We want the density of Cu3Rh (Cmmm) to be 9.55 g/cm³, within 0.02 g/cm³, and vary the biaxial strain in the (001) plane to get there. The calculations use PBE in Quantum ESPRESSO. The available settings are -1.5, -0.75, 0, +0.75 and +1.5 %. Runs at other values are not possible.

The first run, at 0 %, gives 9.67 g/cm³. So far the result is too high. From physics we know that stretching a crystal usually lowers its density. Following that, the next run is at +1.5 %, which gives 9.50 g/cm³. A linear estimate through the two latest runs points to about +1.06 %. Taking the nearest setting, +0.75 %, we obtain 9.59 g/cm³. No available setting meets the tolerance. The target 9.55 g/cm³ falls between the results of the neighbouring settings +0.75 % and +1.5 %. Of these, +0.75 % comes closest, at 9.59 g/cm³. Drawing a straight line between the two results, the target would be reached at about +1.08 %.